## CuAgCl2 (R3m): choice of pressure for a target volume per atom

Question: which pressure brings the volume per atom of CuAgCl2 (R3m) to 22.874 Å³, within 0.200 Å³? Method: PBE in VASP 6.6.1. Runs are available only at 0, 1.5, 3 and 6 GPa.

The first run, at 1.5 GPa, gives 22.302 Å³.

The last result was too low. The choice of the next setting follows from the fact that pressure lowers the volume per atom. That setting is 0 GPa. It yields 23.223 Å³. Between 0 GPa and 1.5 GPa there is no further setting. The target of 22.874 Å³ lies between their two results. Each misses it by more than the tolerance. The closer is 0 GPa, giving 23.223 Å³. A linear estimate places the target near 0.6 GPa.